Using PET-OMat-S in UPET, the volume per atom of Al3CoNi (R3m) is calculated at several values of the biaxial strain in the (0001) plane until it comes to 13.46 Å³, within 0.02 Å³. The available settings are -3, -2, -1 and 0 %. Runs at other values are not possible.

Starting at 0 %, the value comes out as 13.61 Å³. Current value: too high. Because stretching a crystal usually gives it more volume, the search moves toward -1 %. Result: 13.45 Å³.

This is within the tolerance, so the search stops here. An interpolation of the runs gives about -0.94 % for exactly 13.46 Å³.